A density of states near the Fermi level to order: choosing from films that contain tungsten

Which of 12 films that contain tungsten has a density of states near the Fermi level of 0.41 states/eV per atom, within 0.03 states/eV per atom? I calculated the density of states near the Fermi level with LDA in the unnamed code, one candidate at a time.

The table below lists the mean nearest-neighbour distance for every candidate, taken from earlier calculations.

| candidate | crystal structure | film | mean nearest-neighbour distance (Å) |
|---|---|---|---|
| WSiGe(010) | Cmmm | 15.9 Å | 2.572 |
| TaW(100) | – | 11 Å, Ta at the surface | 2.674 |
| Ti5WC6(100) | C2/m | 12.8 Å | 2.083 |
| Ta5Nb2W7(100) | – | 11 Å, Nb at the surface | 2.676 |
| Ti2Ta5W7(100) | – | 11 Å, Ti at the surface | 2.674 |
| WMoN2(11-20) | P3m1 | 5.6 Å | 2.052 |
| WMo2(10-10) | CdI2 type | 3.8 Å | 2.423 |
| NbWCN(010) | Cm | 5.8 Å | 2.067 |
| WMo2C3(11-20) | P-6m2 | 8.6 Å | 2.106 |
| TiWC2(11-20) | R-3m | 6.0 Å | 2.040 |
| TiW(100) | Cmmm | 6.3 Å | 2.591 |
| CoRe2W(10-10) | – | 9 Å, W at the surface | 2.577 |

Among films that contain tungsten, earlier results suggest that a larger mean nearest-neighbour distance mostly goes with a higher density of states near the Fermi level. That gave me a way to choose. The first candidate is Ti5WC6(100), and its density of states near the Fermi level comes out as 0.24 states/eV per atom. That is too low, so next comes a crystal with a larger mean nearest-neighbour distance: WMo2C3(11-20), with 2.106 Å. It gives 0.42 states/eV per atom. This is the crystal I was looking for, and the search ends after two runs.